At which strain along [010] under uniaxial stress does the mean nearest-neighbour distance of Al3GaAs2P2 (Pm) reach 2.384 Å, within 0.001 Å? Calculations with PBEsol in VASP answer this. The calculations can be done at -4.5, -3, -1.5 and 0 % only.

At 0 %, the first run yields 2.386 Å.

A value that is too high calls for a change of setting. Since stretching a crystal usually moves its atoms apart, the change went toward -3 %. This gave 2.377 Å.

The results at -3 % and 0 % lie on either side of the target. The next setting, -1.5 %, lies between them. It gives 2.383 Å.

The value falls within the tolerance. The search took three runs in all.

An interpolation between the runs gives about -1.00 % for exactly 2.384 Å.